In this exercise, we search 11 crystals that contain selenium for one with a band gap of 3.0 eV, to within 0.1 eV. Each candidate is calculated separately with HSE06 in the unnamed code. For every candidate, the mean atomic mass is known in advance. Here are the values:

\begin{tabular}{lr}
\hline
candidate & mean atomic mass (u) \\
\hline
SnSe (Cmcm) & 99 \\
GeSe2 (I-42d) & 77 \\
InSe (C2/m) & 97 \\
PbSe (CsCl type) & 143 \\
CaSe (rock salt) & 60 \\
K2Se (antifluorite) & 52 \\
ZrSe2 (CdI2 type) & 83 \\
PbSe (Cmcm) & 143 \\
CdSe (wurtzite) & 96 \\
Li2Se (antifluorite) & 31 \\
KYSe2 (P4/mmm) & 71 \\
\hline
\end{tabular}

For crystals that contain selenium, a higher mean atomic mass mostly goes with a smaller band gap, according to earlier results. This helps us decide which candidate to try. We start with Li2Se. Its band gap is 3.8 eV. Too high. Next is CaSe, whose mean atomic mass is higher, at 60 u. Its result is 3.0 eV. This is within the tolerance, so this crystal is the one we were looking for.